### Choosing the share of S replaced by O that gives CaS (rock salt) its target Debye temperature

Task: determine the share of S replaced by O for which the Debye temperature of CaS (rock salt) equals 483.1 K to within 10.0 K, using PET-OMAD-S calculations in UPET 0.3.1. Only 0, 25, 75 and 100 % may be used as settings for the runs.

Run 1 at 100 %: 650.2 K. The first run, at the outermost setting, gave a value that is too high. With that, the search can only move in one direction. Next comes 75 %, with a result of 586.1 K. A straight line through the two latest results meets the target near 35 %, so the next run is at 25 %: 490.1 K. This is within the tolerance of the target, so the search ends here.